Finding the biaxial strain in the (100) plane that gives Si10GeSn5 (P2) a wanted density

For Si10GeSn5 (P2), we look for the biaxial strain in the (100) plane that brings the density to 3.987 g/cm³, within 0.008 g/cm³. Each setting is calculated with PBEsol, using VASP 6.6.1. Only the following settings can be run: -1, 0, +1 and +2 %.

We start at +2 % and obtain 3.969 g/cm³. Current value: too low. Because stretching a crystal usually lowers its density, the search moves toward +1 %. Result: 4.011 g/cm³. Settings +1 % and +2 % are neighbours, and their results bracket 3.987 g/cm³. Neither is close enough. The nearest result comes from +2 % (3.969 g/cm³). Linear interpolation puts the target near +1.6 %.